The task: among 12 crystals of space group P6_3mc, find one with a maximum atomic spin moment of 3.23 μB, within 0.20 μB. Each candidate is calculated in turn with PBE+U in VASP 6.6.1. Below is the volume per atom of each candidate, taken from earlier calculations.

```
candidate    volume per atom (Å³)
Mn3SnO8                      11.5
NaVBe4O7                      8.5
Li2Mn3TeO8                   11.2
Cs6NiO4                      29.8
Mn3CrO8                      10.7
Li4EuLu3Sn4                  23.3
Ni3Cu2SbO8                   10.8
CoAg6O4                      14.4
Cs3K3MnO4                    23.5
MgMnRu3O8                    11.8
Sr4Gd3Cu3                    32.8
K3Na3NiO4                    16.8
```

A rule from earlier results applies to crystals of space group P6_3mc. Those with a larger volume per atom mostly have a larger maximum atomic spin moment. So the volume per atom guides the choice. The search begins with MgMnRu3O8. It gives 4.52 μB. The value is above the target. Next is NaVBe4O7, with a smaller volume per atom of 8.5 Å³. It gives 0.00 μB. A straight line through the last two results puts the target at a volume per atom of about 10.9 Å³. Of those left, Ni3Cu2SbO8 comes nearest, at 10.8 Å³. It gives 1.67 μB. The linear estimate is a volume per atom of about 12.9 Å³. Nearest among the rest is Mn3SnO8, with 11.5 Å³. Its result is 3.18 μB. That is close enough to 3.23 μB. The search ends after four runs.